To settle which biaxial strain in the (010) plane yields a maximum atomic spin moment of 1.482 μB for NbVAs2Cl2 (P2/m), within 0.005 μB, a series of PBEsol calculations was run in the unnamed code. Because runs can only be performed at 0, +1, +2 and +3 %, the question comes down to choosing among these settings.

The first run, at 0 %, gives 1.391 μB. Since the opening run was already at an extreme setting and fell short, the search could only move in one direction from there. It turned next to +2 %, which yields 1.450 μB. Fitting a straight line to the last two points puts the target near +3.1 %. At +3 %, the nearest setting available, the result is 1.483 μB. That falls inside the tolerance, which brings the search to a close.